mTASK calculations in VASP are run one candidate at a time to find which of 15 crystals of three elements has a band gap of 1.3 eV, within 0.2 eV. Relaxation of the structures had been done with HSE06 in advance. The mean atomic mass of each candidate is already known and is listed below.

| candidate | mean atomic mass (u) |
|---|---|
| BaNb6O16 (Amm2) | 41.34 |
| AlAgSe2 (I-42d) | 73.20 |
| CsPbI3 (Pnma) | 144.16 |
| AgInTe2 (I-42d) | 119.47 |
| MgGeP2 (I-42d) | 39.72 |
| TaAgO3 (cubic perovskite) | 67.36 |
| Mg2PN3 (Cmc2_1) | 20.27 |
| ZnSnO3 (R3c) | 46.42 |
| RhSbS (P2_13) | 85.58 |
| MgWO4 (P2/c) | 45.36 |
| CuScO2 (R-3m) | 35.12 |
| GaBN2 (P3m1) | 27.14 |
| AlGaO3 (R3c) | 28.94 |
| BaTiO3 (Amm2) | 46.64 |
| SrCu2O2 (I4_1/amd) | 49.34 |

For crystals of three elements, earlier results indicate that the band gap is mostly smaller where the mean atomic mass is higher, which informs the choice of candidate. First, CuScO2 is calculated, giving 3.2 eV. Since the result is too high, AlAgSe2 is chosen for its higher mean atomic mass (73.20 u). It gives 3.0 eV. AgInTe2 follows, as its mean atomic mass of 119.47 u is higher and the last result was too high. The result is 1.0 eV. RhSbS follows, as its mean atomic mass of 85.58 u is lower and the last result was too low. The result is 1.3 eV. That value lies within the tolerance, and the search among crystals ends here after four runs.